Problem: at which biaxial strain in the (001) plane does the volume per atom of Fe4Ni (Fmmm) reach 11.321 Å³, within 0.030 Å³? Calculations with PET-OMat-S in UPET 0.3.1 answer this. Only the following settings are available for calculation: -2, -1, 0, +1 and +2 %.

The search begins at 0 %, where the value is 11.419 Å³.

The value so far is too high. Since stretching a crystal usually gives it more volume, the next run uses -1 %. It gives 11.264 Å³. Result: no setting is within the tolerance. The target 11.321 Å³ is bracketed by the neighbours -1 % and 0 %, but both miss it. Closest: -1 %, with 11.264 Å³. Linear estimate for the target: about -0.6 %.